### Which of the crystals that contain hafnium has the wanted band gap

One at a time, 15 crystals that contain hafnium are calculated with PBE in the unnamed plane-wave code until one has a band gap of 2.566 eV, within 0.200 eV.

The table lists the mean nearest-neighbour distance for each candidate, taken from earlier calculations.

<table>
<tr><th>candidate</th><th>structure</th><th>mean nearest-neighbour distance (Å)</th></tr>
<tr><td>HfTi2NbSi4</td><td>Pmmm</td><td>2.63</td></tr>
<tr><td>Ba2Hf2S3O3</td><td>Fmmm</td><td>2.44</td></tr>
<tr><td>HfTiSi2O8</td><td>I-4m2</td><td>1.71</td></tr>
<tr><td>HfNbCrN3</td><td>P3m1</td><td>2.11</td></tr>
<tr><td>ZrHfCN</td><td>P1</td><td>2.29</td></tr>
<tr><td>HfSi2O6</td><td>C2</td><td>1.67</td></tr>
<tr><td>SrCaHf2O6</td><td>I-42m</td><td>2.18</td></tr>
<tr><td>Hf3Ge3N8</td><td>R-3m</td><td>2.00</td></tr>
<tr><td>Hf3Sn3N8</td><td>P-6</td><td>2.05</td></tr>
<tr><td>HfSi2</td><td>Cmcm</td><td>2.57</td></tr>
<tr><td>ZrHf3Si4S4</td><td>I4mm</td><td>2.60</td></tr>
<tr><td>Ba4ZrHfPb2O12</td><td>P4/mmm</td><td>2.29</td></tr>
<tr><td>HfTiNb3Ru5</td><td>Pm</td><td>2.67</td></tr>
<tr><td>HfSiGeSnO8</td><td>Cmm2</td><td>1.88</td></tr>
<tr><td>ZrHfCN</td><td>P3m1</td><td>2.31</td></tr>
</table>

Earlier results suggest a rule for crystals that contain hafnium. Those with a larger mean nearest-neighbour distance mostly show a smaller band gap, and the next candidate is picked accordingly. For HfTi2NbSi4, the first candidate, the band gap is 0.000 eV. Since the value is too low, HfNbCrN3 is chosen for its smaller mean nearest-neighbour distance of 2.11 Å. Its result is 0.177 eV. That is too low, so next comes a crystal with a smaller mean nearest-neighbour distance: HfSi2O6, at 1.67 Å. It gives 5.030 eV. On a linear estimate the target needs a mean nearest-neighbour distance of about 1.89 Å. Among the remaining candidates, HfSiGeSnO8 is closest at 1.88 Å. Its result is 1.852 eV. Too low. The next candidate should have a smaller mean nearest-neighbour distance, so HfTiSi2O8 (1.71 Å) is tried. It gives 2.517 eV. This is the crystal in question, and the search ends.